Finding the strain along [001] under uniaxial stress that gives MnCoNi6 (P4/mmm) the uniaxial stress we want

For MnCoNi6 (P4/mmm), we look for the strain along [001] under uniaxial stress that brings the uniaxial stress to 2.6 GPa, within 0.4 GPa. Each run uses PET-OMat-S in UPET 0.3.1. The settings we can actually compute are -3, -1.5, +1.5 and +3 %, and that is the full list.

At −3 %, our first calculation gives −4.0 GPa.

Right now we are too low. Here the physics helps: more stretching needs more tensile stress. That points us to −1.5 %, which gives −2.1 GPa.

We're heading the right way and need to go further, so we run +1.5 % and get 2.3 GPa.

This one lands close enough to 2.6 GPa, inside the tolerance, and the search ends.